The question is at which share of Si replaced by Ge the maximum instantaneous d-shell moment of VCo2Si2 (I4/mmm) reaches 2.5 μB, within 0.1 μB. This is answered by calculations with PBEsol+DMFT in w2dynamics. Geometries were taken from a previous relaxation with r2SCAN. The calculations assume a paramagnet at 600 K. Only a fixed set of settings can be used for the runs, namely 0, 25, 50, 75 and 100 %.

A first calculation was made at 0 %, giving 2.1 μB. 25 % was taken next, giving 2.3 μB. This follows because the first run, made at an extreme setting, was too low, so only settings on one side were left. A straight line through the last two runs reaches the target at about 50 %. The nearest available setting is 50 %, which gives 2.5 μB. The result is close enough to the target of 2.5 μB, and three runs were needed in total.

Each of the runs discussed above is collected in the table that follows, ordered as they were run.

```
share replaced (%)  max. instantaneous moment of a d shell (μB)
0                                                           2.1
25                                                          2.3
50                                                          2.5
```